**Data for Ca2LaPC (P4mm): in-plane stress against biaxial strain in the (001) plane**

For Ca2LaPC (P4mm), the biaxial strain in the (001) plane is to be found at which the in-plane stress equals 0.985 GPa to within 0.100 GPa. The question is answered by calculations with PBEsol, using GPAW. No settings other than -1.5, -0.75, +0.75 and +1.5 % were considered in the calculations.

The search is started at −1.5 %, where −1.234 GPa is obtained. The next run used −0.75 %, which gave −0.588 GPa. This setting was chosen on the side indicated by physics, since more stretching needs more tensile stress and the preceding value was too low. The target is estimated at about +1.08 % by a straight line through the two latest runs. The nearest setting that can be used is +0.75 %, and it gives 0.533 GPa. A linear estimate through the last two results gives about +1.35 %. The closest available setting, +1.5 %, is used next and yields 0.998 GPa. The deviation from the target is within the tolerance. The search was therefore closed.

In the table below, the runs described above are given in chronological order.

| strain (%) | in-plane stress (GPa) |
|---|---|
| −1.5 | −1.234 |
| −0.75 | −0.588 |
| 0.75 | 0.533 |
| 1.5 | 0.998 |